I am looking for a crystal among 13 films that contain sulfur whose ionisation energy is 5.344 eV, give or take 0.070 eV. Each candidate is calculated separately with RPBE in GPAW 26.7.0. I did not relax the structures in this step. They had been relaxed with PBEsol beforehand. For each candidate, the band gap is known from earlier calculations:

```
candidate        crystal structure                   film  band gap (eV)
Zn4TeS3(11-20)                P3m1                  5.9 Å            2.4
CdZnS2(11-20)                 P3m1                  5.9 Å            2.4
ZrSO(001)                    P2_13                  5.7 Å            2.3
Hg2SeS(11-20)                 P3m1                  4.3 Å            1.7
Zn4CdSe4S(100)                Imm2                  6.0 Å            2.1
Na2S(001)                     Pnma                 12.5 Å            2.0
In2SeS(100)                 Pmn2_1                  6.0 Å            0.7
Ti2SO3(001)                      –  9 Å, S at the surface            1.9
ScAgS2(11-20)                  R3m                  7.4 Å            1.7
Zn6TeSe3S2(100)                 C2                 11.9 Å            1.9
CuAgAs2S2(100)              Pmn2_1                  5.7 Å            1.1
ZnHgS2(11-20)                 P3m1                  7.9 Å            1.7
PbS(110)                 rock salt                 16.7 Å            0.9
```

Among films that contain sulfur, a larger band gap has mostly gone with a higher ionisation energy in earlier results, so I chose the next candidate on that basis.

Starting with Zn4CdSe4S(100), I obtain an ionisation energy of 5.618 eV.

Above the target, so next comes Ti2SO3(001), whose band gap is smaller at 1.9 eV. It gives 7.050 eV.

This is against the rule of thumb: Ti2SO3(001) lies further from the target than before. Other factors besides band gap play a part, so I keep searching. Since the result is above the target, I picked a crystal with a smaller band gap: In2SeS(100), at 0.7 eV. It gives 5.262 eV.

A straight line through the last two points gives a target band gap of roughly 0.8 eV. Among those left, PbS(110) is closest at 0.9 eV, and its result is 4.369 eV.

Contrary to the rule, PbS(110) ends up further from the target. Band gap does not decide everything, and the search goes on. Since the result is below the target, I picked a crystal with a larger band gap: Hg2SeS(11-20), at 1.7 eV. It gives 5.330 eV.

That matches the target of 5.344 eV, and the search ends after five runs.